## Screening films that contain oxygen for a target ionisation energy

Among 12 films that contain oxygen, a crystal with an ionisation energy of 5.985 eV, within 0.200 eV, was sought. Candidates were calculated one after another using r2SCAN in GPAW 26.7.0. For each candidate, band gap was available from earlier calculations and is shown here.

```
candidate        crystal structure    film  band gap (eV)
ZrGeO4(001)                 I4_1/a   7.9 Å           4.49
V2O5(010)                     Pmmn  17.4 Å           1.26
CsReO4(001)               I4_1/amd  14.7 Å           4.52
Hf2N2O(001)                   C2/c   9.6 Å           0.96
RbO(010)                      Immm  11.9 Å           1.69
SnO2(001)                    Fd-3m  11.2 Å           1.64
NbAlO4(001)                   C2/m   6.2 Å           4.15
SiGeO4(110)                 C222_1  10.0 Å           4.47
PbSbAsO6(11-20)               P312   7.8 Å           3.14
ZnO(110)               zinc blende  11.3 Å           1.47
TaAlO4(001)                   P2/c   9.8 Å           3.47
Zn3SO2(110)                 Cmc2_1  10.2 Å           2.20
```

For films that contain oxygen, earlier results indicated that ionisation energy mostly rose with band gap, with a larger band gap giving a higher ionisation energy. Candidates were chosen accordingly.

1. The first calculation, for TaAlO4(001), gave 7.060 eV.
2. To bring the value down toward the target, PbSbAsO6(11-20) was taken next for its smaller band gap of 3.14 eV. The result was 7.477 eV.
3. With PbSbAsO6(11-20), the value went the wrong way despite the rule of thumb, so band gap was not the only factor. The search was continued. To bring the value down toward the target, Zn3SO2(110) was taken next for its smaller band gap of 2.20 eV. The result was 6.606 eV.
4. The last two results, joined by a straight line, suggested a band gap of about 1.53 eV. The next run was therefore for ZnO(110), at 1.47 eV, and gave 6.084 eV.

This crystal met the tolerance, and the search ended with it. In total, four runs were made.